This section searches 9 crystals of space group Imm2 for a density of 1.56 g/cm³ ± 0.30 g/cm³. Calculations use PBEsol in VASP, one candidate at a time.

The candidates and their known mean atomic mass:

```
candidate  mean atomic mass (u)
LuAg3P2                   93.42
AuAs                     135.95
Mg4H7F                    10.27
HCl                       18.23
MoBi                     152.47
InP                       72.90
MgSe                      51.64
ScAl2As3                  53.95
PbTe                     167.40
```

Earlier results for crystals of space group Imm2 show that those with a higher mean atomic mass mostly have a higher density. This guides the choice of candidates.

Candidate 1: ScAl2As3, result 4.74 g/cm³.

The result exceeds the target. The next choice, Mg4H7F, has a lower mean atomic mass of 10.27 u and gives 1.68 g/cm³.

The result matches 1.56 g/cm³, so this crystal is the one sought. The search ends after two runs.